### Adjusting the biaxial strain in the (0001) plane to set the in-plane stress of Sc2Ta2Al3 (P6/mmm)

To find the biaxial strain in the (0001) plane for which the in-plane stress of Sc2Ta2Al3 (P6/mmm) equals 1.778 GPa within 0.200 GPa, we run a series of PET-OMat-S calculations in UPET. Runs can be carried out at -1, -0.5, +0.5 and +1 % but not in between or beyond these settings.

We start at -0.5 %, which gives -1.364 GPa. It is well established that more stretching needs more tensile stress. With the current value too low, the sensible next choice is +1 %, and it yields 2.496 GPa. A straight line through the last two runs reaches the target at about +0.72 %. The nearest available setting is +0.5 %, which gives 1.297 GPa. The search ends without a setting that meets the tolerance. The target of 1.778 GPa lies between the results for +0.5 % and +1 %, two neighbouring settings, but neither is close enough. The nearer of the two is +0.5 %, with 1.297 GPa, and a straight line between the two results reaches the target at about +0.70 %.